The task is to find, among 8 crystals that contain carbon, one with an effective electron mass of 0.377 mₑ, to within 0.010 mₑ. Each candidate is calculated separately with TPSS in Quantum ESPRESSO 7.5. All structures were first relaxed with r2SCAN. Only then were the listed properties calculated, with a different method.

Values of the minimum direct gap for all candidates, known from earlier calculations, are given here.

| candidate | structure | minimum direct gap (eV) |
|---|---|---|
| BeAl2C2 | P-3m1 | 2.984 |
| Be2C | antifluorite | 4.588 |
| ZrSiC2 | P6_3mc | 0.745 |
| CaCN2 | R-3m | 4.596 |
| SiC | P3m1 | 3.219 |
| HfSiC2 | P6_3mc | 1.149 |
| CaAl2C2 | P-3m1 | 1.884 |
| MgCN2 | R-3m | 4.894 |

To choose among the candidates, we use what earlier results for crystals that contain carbon show: a larger minimum direct gap mostly comes with a larger effective electron mass.

The search starts with SiC, which gives 0.475 mₑ. Because this is too high, we try BeAl2C2, which has a smaller minimum direct gap (2.984 eV), and obtain 0.371 mₑ. This crystal meets the target of 0.377 mₑ, and the search stops after two runs.